## Searching sulfur-doped crystals for a target substitution energy

Among 16 sulfur-doped crystals, we want the one whose substitution energy lies within 0.2 eV of 3.8 eV. We calculate the substitution energy for one candidate at a time with HSE06, using the unnamed code.

The changes in volume per atom of the candidates, known from earlier calculations, are as follows:

```
candidate    crystal structure                     defect  change in volume (%)
BiVO4                 I4_1/amd  S-doped, cell of 36 atoms                   6.8
TiC                  rock salt  S-doped, cell of 54 atoms                   1.7
IrO2                  P4_2/mnm  S-doped, cell of 24 atoms                   3.8
Ba2LaNbO6                 C2/m  S-doped, cell of 40 atoms                   2.9
TiBi2O5                 Cmc2_1  S-doped, cell of 32 atoms                   3.6
SrCa4O5                   C2/m  S-doped, cell of 30 atoms                   4.4
Ga2In5As5P2                R3m  S-doped, cell of 42 atoms                   0.7
SrTiO3                  I4/mcm  S-doped, cell of 40 atoms                   3.3
Ba2MgP2                   Ibam  S-doped, cell of 30 atoms                  -0.8
ZnGeO3                    Pnma  S-doped, cell of 40 atoms                   3.7
GeSe2                    I-42d  S-doped, cell of 48 atoms                  -0.4
La3SnO3                   C2/m  S-doped, cell of 28 atoms                   2.6
Ca2PtO4                   Pbam  S-doped, cell of 28 atoms                   4.5
BaTiO3                    Amm2  S-doped, cell of 40 atoms                   4.3
TaC                  rock salt  S-doped, cell of 54 atoms                   1.7
SrBi2O6                  P-31m  S-doped, cell of 27 atoms                   3.4
```

Among sulfur-doped crystals, a larger change in volume per atom has mostly gone with a higher substitution energy in earlier results, and this guides which candidate to try next.

The first candidate is S-doped Ba2LaNbO6, and its substitution energy comes out at 2.8 eV. Too low. We move to a crystal with a larger change in volume per atom, namely S-doped BaTiO3 (4.3 %), which gives 3.8 eV. That result is within the tolerance, so this crystal is the one sought.